Using r2SCAN in GPAW, we look for the shear strain between [001] and [110] that brings the mean nearest-neighbour distance of ZnAg (CsCl type) to 2.7120 Å, within 0.0010 Å. Only the settings 0, +0.75, +1.5 and +2.25 % are available for runs.

We start at 0 %, which gives 2.7210 Å.

With the first run at the end of the available range and its result too high, the search can only move one way. Next is +0.75 %, which gives 2.7114 Å.

That is within the tolerance, and the search is complete.